Target: a density of 3.04 g/cm³ (tolerance 0.01 g/cm³) for SiC (P6_3mc), adjusted through the biaxial strain in the (0001) plane. Method: PBE, SIESTA. The computed settings are restricted to -1.5, -0.75, 0, +0.75 and +1.5 %.

The first run, at +0.75 %, gives 3.09 g/cm³. Because stretching a crystal usually lowers its density and the present value is too high, setting +1.5 % was taken next. It gave 3.04 g/cm³. The deviation from the target of 3.04 g/cm³ is within the tolerance, and the search ends after two runs.